The aim of this search is to find the share of Al replaced by Ga at which the lattice parameter a of AlCdAsSe (R3m) reaches 4.112 Å, within 0.001 Å. The question is answered with PBEsol calculations in VASP. It should be kept in mind that the runs are restricted to the settings 0, 33.3, 66.7 and 100 %.

The first calculation, at 66.7 %, gives 4.108 Å. This falls short of the target. To learn which way the setting has to go, a second run is made at 33.3 %, giving 4.112 Å. This is within the tolerance, and the search ends here after two runs.